Among 17 crystals that contain germanium, we look for an effective hole mass of 2.21 mₑ. Anything within 0.09 mₑ will do. The effective hole mass comes from PBE calculations in VASP, done for one candidate after another. Before we start, here is the minimum direct gap of each candidate, taken from earlier calculations.

\begin{tabular}{lrr}
\hline
candidate & structure & minimum direct gap (eV) \\
\hline
ZnGeN2 & P2\_1/c & 1.489 \\
HfGe3O8 & P2/m & 1.294 \\
TiGe3O8 & Immm & 1.595 \\
Ti2GePbO6 & I4mm & 2.567 \\
K2Li2GeSe4 & Fddd & 1.345 \\
SiGe2SnO8 & Cmm2 & 1.399 \\
SiGe2SnO8 & Immm & 1.631 \\
Si4GeC5 & I-4m2 & 1.585 \\
ZrSi2GeO8 & P3m1 & 3.918 \\
Na2GeO3 & Cmc2\_1 & 3.111 \\
RbGeI3 & P2\_1/m & 2.582 \\
GaAuGeSe4 & I-4 & 0.557 \\
Mg2GeSn2O8 & C2/m & 2.206 \\
PbGeO3 & R32 & 0.996 \\
SiGeSnTe6 & Cc & 0.473 \\
BaSi3GeO9 & P-6c2 & 4.158 \\
KNaGeAs2 & Ima2 & 0.745 \\
\hline
\end{tabular}

We can use a trend seen in crystals that contain germanium. Those with a larger minimum direct gap mostly have a larger effective hole mass. We begin with PbGeO3. Its calculated effective hole mass is 0.80 mₑ. With the result below the target, the search moved to RbGeI3, whose minimum direct gap is larger at 2.582 eV, and obtained 1.01 mₑ. Since the value is too low, a crystal with a larger minimum direct gap is chosen next. This is BaSi3GeO9, with 4.158 eV, and it gives 2.27 mₑ. We have found the crystal we were looking for. The search is over.